The target is a minimum direct gap of 1.51 eV for Cd3SeS2 (P3m1), within 0.01 eV. We calculate with HSE06@PBE in GPAW 26.7.0 to locate the strain along [0001] under uniaxial stress that gives it. The structures come from a prior relaxation with PBEsol. Runs are available at -1, 0, +1 and +2 % and at no other setting.

We start at 0 % and obtain 1.47 eV. Since the value falls short of the target and one run gives no direction, we add a run at +2 %. It returns 1.39 eV. The last two runs define a straight line that hits the target at about -1.0 %. We calculate at the nearest available setting, -1 %, which gives 1.51 eV. This is within the tolerance, so the search ends.